For AlPt (P2_13) I looked for the share of Al replaced by Ga that gives a lattice parameter a of 4.8804 Å, accepting a deviation of up to 0.0005 Å. The calculations were done with r2SCAN in the unnamed plane-wave code. I can run the calculation at 0, 6.25, 12.5 and 25 % and at no other setting.

My first setting was 12.5 %, which gives 4.8833 Å.

Too high. A single run gives no direction, so I added a run at 25 % and got 4.8877 Å.

A straight line through the last two runs reaches the target at about 4.3 %. The nearest available setting is 6.25 %, which gives 4.8803 Å.

This is close enough to the target of 4.8804 Å, and the search ends after three runs.